Exercise: at which biaxial strain in the (001) plane does the density of states near the Fermi level of RuO2 (rutile) reach 0.65 states/eV per atom, within 0.01 states/eV per atom? We answer this with PBEsol calculations in the unnamed plane-wave code. Consider only 0, +1, +2 and +3 %, since runs at any other setting are not possible here.

The run at +1 % returns 0.60 states/eV per atom. The first value lies below the target. A second run at +3 % is needed to find the direction, and it yields 0.75 states/eV per atom.

The line through the two most recent results meets the target at roughly +1.7 %. Rounded to an available setting, this is +2 %, giving 0.66 states/eV per atom. The value is accepted. In total, three runs were made.